The question is which pressure gives Cd3Te2Se (P3m1) a density of 6.050 g/cm³, within a tolerance of 0.040 g/cm³. Each step is a calculation with bond-order, carried out in LAMMPS. Runs are available at 0, 1.5, 3, 4.5 and 6 GPa and at no other settings.

The search begins at 0 GPa, where the result is 5.854 g/cm³.

It is known that pressure raises the density. Since the value found so far is too low, the search shifts accordingly to 1.5 GPa, where the result is 6.067 g/cm³.

That is within the tolerance, so the search ends there, after two runs.

An interpolation between the runs puts the point of exactly 6.050 g/cm³ at roughly 1.38 GPa.